Finding the share of Te replaced by S at which YTlTe2 (R-3m) reaches a target lattice parameter b

At which share of Te replaced by S does the lattice parameter b of YTlTe2 (R-3m) come to 4.32 Å, within 0.02 Å? This was determined from PBEsol calculations in VASP. Only the settings 0, 25, 50, 75 and 100 % are accessible in the present set of runs.

At 0 %, the initial calculation yields 4.36 Å.

25 % was tried next, because the first run, made at the end of the range of settings, gave a value that was too high and left candidates on one side only. It gave 4.26 Å.

Linear interpolation between the results for the adjacent settings 0 % and 25 % reaches the target of 4.32 Å at about 10 %, but no available setting lies there. Both results fall outside the tolerance, and the closer one, 4.36 Å, belongs to 0 %.